Target: a mean nearest-neighbour distance of 2.420 Å for ZnCu2GeSe4 (I-42m), within 0.001 Å. Setting varied: biaxial strain in the (100) plane. Method: r2SCAN in the unnamed plane-wave code. Values are available at -1, 0, +1 and +2 %. Other settings have no entries.

First run: at -1 %, 2.398 Å. Because stretching a crystal usually moves its atoms apart, a value that is too low calls for a move to +1 %. The run with +1 % gives 2.412 Å. A linear estimate places the target at about +2.1 %. So the next run is at +2 %, which gives 2.420 Å. This matches the target of 2.420 Å within the tolerance. The search stops after three runs.